To locate the pressure giving a lattice parameter c of 5.2846 Å (within 0.0040 Å) for CaZn2SbN (Pmmm), a series of PBEsol calculations was run in VASP 6.6.1. The grid of settings comprised 0, 1.5, 3 and 4.5 GPa only.

The first run, at 0 GPa, gave 5.3397 Å.

The run so far had given a value that was too high. The next setting, 1.5 GPa, was taken on the side indicated because pressure usually shortens the lattice parameters. It yielded 5.3118 Å.

A linear estimate from the last two runs placed the target near 3.0 GPa, so the next run was made at 3 GPa, the closest available setting. It gave 5.2869 Å.

This lay close enough to the target of 5.2846 Å, and the search stopped after three runs.